The target is a lattice parameter b of 9.9604 Å for Si3Sn (Fmm2), within 0.0200 Å. The setting to vary is the share of Si replaced by Ge. Each run uses PBEsol in the unnamed code. The available settings are 0, 33.3, 66.7 and 100 %, and no others.

First run: 0 %. Result: 9.6127 Å.

The first value was too low, and it came from an end setting. Only one direction is open. The next run uses 33.3 % and gives 9.6849 Å.

Right direction, not far enough. We continue to 66.7 % and get 9.8232 Å.

Draw a straight line through the last two results. It meets the target near 100 %. So the next run is at 100 %, which gives 9.9736 Å.

That is close enough. The search took four runs.